This section seeks the strain along [001] under uniaxial stress for which SnO2 (rutile) attains a maximum zone-centre phonon frequency without LO shift of 748.6 cm⁻¹, allowing a deviation of 0.4 cm⁻¹. The maximum zone-centre phonon frequency without LO shift is calculated with SevenNet-l3i5+D3(BJ) using SevenNet. Runs were possible at -2, -1, 0, +1 and +2 % only, and the discussion below is confined to these settings.

The first calculation, at 0 %, gives 743.7 cm⁻¹. This value is below the target, and a single run does not reveal in which direction the setting should change. A second calculation is therefore made at −2 %, giving 748.4 cm⁻¹. As this value is within the tolerance of the target, the search is concluded, having required two runs in total.